At which biaxial strain in the (010) plane does the volume per atom of BiSBr (Pnma) come to 29.115 Å³? The answer is found by calculations with PET-MAD-S 1.6+D3(BJ) in UPET 0.3.1. A deviation of up to 0.080 Å³ is accepted. Only the settings 0, +1.2, +2.4 and +3.6 % are available for runs.

The search starts at 0 %. The result is 27.517 Å³. The current value is too low. It is known that stretching a crystal usually gives it more volume. The search therefore moves to +2.4 %, which gives 28.567 Å³. Fitting a straight line to the last two runs gives an estimate of +3.7 %. The run is made at +3.6 %, the nearest available setting. The result is 29.141 Å³. The result matches the target of 29.115 Å³ within the tolerance. No further runs are needed.